Search over strain along [001] under uniaxial stress for a chosen mean nearest-neighbour distance in TiO2 (I4_1/amd)

This section records a search for the strain along [001] under uniaxial stress that brings the mean nearest-neighbour distance of TiO2 (I4_1/amd) to 1.912 Å, with a tolerance of 0.001 Å. All runs use rigid-ion Morse in LAMMPS 22 Jul 2025. Calculations are available only at the following settings: -2, -1, 0, +1 and +2 %.

Starting at 0 %, the result is 1.919 Å.

Too high so far. To find out which way to move, a second run is made at −1 %, and it yields 1.923 Å.

A linear estimate based on the last two runs gives about +1.8 %. Taking the nearest available setting, +2 %, the result is 1.912 Å.

This value is acceptable, being within the tolerance, and the search concludes with three runs in all.